The question is at which pressure the maximum zone-centre phonon frequency without LO shift of Ba2ZnWO6 (Fm-3m) reaches 833.66 cm⁻¹, within 2.00 cm⁻¹. Calculations with PBEsol in VASP answer it. Calculations are available only at 0, 2, 4 and 8 GPa, so the answer must be chosen from these settings.

At 0 GPa, the starting point, the result is 809.77 cm⁻¹. A value below the target at the extreme first setting leaves only the settings on one side. Of these, 2 GPa comes next and yields 821.74 cm⁻¹.

The last two points, joined by a straight line, meet the target at roughly 4.0 GPa. The closest available setting is 4 GPa, with a result of 833.71 cm⁻¹. The result is within the tolerance, which ends the search after three runs.